In this protocol the share of Si replaced by In is varied until the lattice parameter a of Mo2Si3Ge (Amm2), calculated with PBEsol in VASP, matches 4.6139 Å within 0.0030 Å. Runs are available at 0, 5.56, 8.33 and 16.67 % and at no other setting.

A first calculation at 5.56 % gives a value of 4.5719 Å.

The first value is below the target, and to learn which direction to take, we perform a second run at 16.67 %, where the result is 4.6135 Å. The target of 4.6139 Å is thus met within the tolerance, which concludes the search.